Calculations with SIESTA, using PBE+SOC, are employed to determine the biaxial strain in the (001) plane at which the density of states near the Fermi level of HfNi2Si2 (I4/mmm) equals 0.492 states/eV per atom to within 0.006 states/eV per atom. The calculations start from structures that had been relaxed with PBE. Calculations are, however, available only at -2.4, -1.2, 0, +1.2 and +2.4 %, so the answer must be drawn from these settings alone.

The calculation at -2.4 % returns 0.609 states/eV per atom. At the extreme setting tried first, the value came out too high. This leaves only the settings on one side of it, and of these -1.2 % is the next to be tried, yielding 0.572 states/eV per atom. A linear estimate from the last two points places the target near +1.4 %, so the next run is at +1.2 %, the closest setting available. It gives 0.510 states/eV per atom. Taking the last two results to lie on a straight line gives an estimate of about +1.9 %, and the run is made at the nearest available setting, +2.4 %. It gives 0.494 states/eV per atom. The target of 0.492 states/eV per atom is thereby met to within the tolerance, and the search stops here.